The aim is the strain along [010] under uniaxial stress at which HfMo2N3 (C2/m) has a density of 10.57 g/cm³ (tolerance 0.01 g/cm³). Runs were done with PET-OMat-S in UPET. Only -1.6, -0.8, 0, +0.8 and +1.6 % can be run, and nothing in between.

At 0 % the result is 10.66 g/cm³. Current result: too high. Stretching a crystal usually lowers its density, so the correction points one way, and +0.8 % is the next run. It gives 10.62 g/cm³. Fitting a line through the last two results puts the target near +1.80 %. I ran the nearest setting, +1.6 %: 10.57 g/cm³. That is close enough to 10.57 g/cm³ to be within the tolerance, so no further runs are needed.